Finding the pressure that gives Cs2Pb2I3Br3 (Pmmm) a chosen band gap

For Cs2Pb2I3Br3 (Pmmm), what pressure gives a band gap of 0.994 eV within 0.020 eV? Calculations with PBE, done in SIESTA 5.4.2, will tell us. Before these calculations, the structures had been relaxed with another method, PBEsol. The calculations can only be run at the following settings: 0, 0.5, 1 and 2 GPa.

We begin at 0 GPa and obtain 1.163 eV. With the starting setting at one extreme and its result too high, the remaining options all lay in one direction. Following that direction, 0.5 GPa was run next and gave 1.070 eV. Assuming the result changes linearly through the last two runs, the target lies at about 0.91 GPa. Using the nearest possible setting, 1 GPa, we obtain 0.982 eV. This meets the target within the tolerance, and the search stops here. All together, three runs were made.